This search looks for the strain along [0001] under uniaxial stress at which the mean nearest-neighbour distance of SiGe (P-3m1) hits 2.3496 Å to within 0.0020 Å, using LDA as implemented in CP2K 2026.2. Only -4.5, -3, -1.5 and 0 % are available as settings for a run.

We start at 0 % and get 2.3573 Å. The current result is too high. It helps to recall that stretching a crystal usually moves its atoms apart. Following that, we moved to -1.5 %, with a result of 2.3494 Å. That is close enough to 2.3496 Å to count, so the search ends after two runs.